# Formation energy across crystals that contain tantalum: progress toward a match

We have been working through 10 crystals that contain tantalum to find one with a formation energy of -0.680 eV/atom, within 0.100 eV/atom, by calculating the formation energy of each candidate in turn with PBEsol in GPAW.

Earlier calculations have already given the mean nearest-neighbour distance for every candidate, and these values are collected in the following table.

\begin{tabular}{lr}
\hline
candidate & mean nearest-neighbour distance (Å) \\
\hline
Ta3V7C6 (P-62m) & 2.19 \\
HfTaO4 (P4/mmm) & 2.15 \\
TiTa2Si6 (C222) & 2.56 \\
Ba2TaBiO6 (Fm-3m) & 2.23 \\
Ta2ReW3 (Cmm2) & 2.71 \\
TaCu (CsCl type) & 2.67 \\
TaSb2 (C2/m) & 2.83 \\
TaAlO4 (I-4m2) & 1.94 \\
TaMo (R-3m) & 2.73 \\
TaNbIr4Mo2Si4 (Pm) & 2.44 \\
\hline
\end{tabular}

For crystals that contain tantalum, previous results indicate that the formation energy tends to be higher where the mean nearest-neighbour distance is larger, and the choice of the next candidate followed this trend. For Ta2ReW3, the first candidate, the formation energy turned out to be -0.038 eV/atom. Since the value lay above the target, the next candidate was TiTa2Si6, which has a smaller mean nearest-neighbour distance of 2.56 Å, and its calculation returned -0.621 eV/atom. This is the crystal that was sought, so the search ended here after two runs.